Using PBE in VASP, we search for the strain along [0001] under uniaxial stress at which the volume per atom of Al3AsP2 (P3m1) equals 21.27 Å³ within 0.02 Å³. Runs are possible only at -3.6, -2.4, -1.2 and 0 %.

Starting at 0 % gives 21.71 Å³.

So far the result is too high, and stretching a crystal usually gives it more volume. The search therefore moves to -2.4 %, giving 21.41 Å³.

A linear estimate from the last two runs puts the target near -3.5 %. We run at -3.6 %, the closest available setting, and get 21.26 Å³.

The result meets the target of 21.27 Å³ within tolerance, and the search is complete.